Finding a target band gap within crystals that contain hafnium

Among 9 crystals that contain hafnium, we look for a band gap of 2.169 eV, allowing a tolerance of 0.100 eV. The band gap is computed with r2SCAN+rVV10 in VASP, one candidate at a time. The crystal structures had been relaxed with PBEsol before these calculations.

Each candidate's mean atomic mass is available beforehand and is shown below.

```
candidate   structure  mean atomic mass (u)
HfN         rock salt                 96.25
Hf2TiSiO8        Imm2                 46.74
HfGeO3           I4/m                 59.82
Hf2SnPb3O9       P4mm                 82.75
HfPt             Cmcm                186.79
CaLiHfNbO6      F-43m                 41.44
HfMoC2           R-3m                 74.62
HfMoSi4          F222                 64.46
HfTiO4         P2_1/m                 48.39
```

Earlier results for crystals that contain hafnium show that those with a higher mean atomic mass mostly have a smaller band gap. This tendency guides the choice among the candidates.

Starting with HfPt, we obtain a band gap of 0.000 eV. With the result below the target, we continue with HfN, whose mean atomic mass is lower at 96.25 u. It gives 0.000 eV. The value falls short of the target, so we turn to a lower mean atomic mass and calculate CaLiHfNbO6 (41.44 u), which yields 3.037 eV. From the last two results, a linear estimate suggests a mean atomic mass of about 57.11 u. We therefore calculate HfGeO3, whose mean atomic mass of 59.82 u is the closest left, and obtain 2.239 eV. This crystal is therefore the one that was sought, and the search ends after four runs.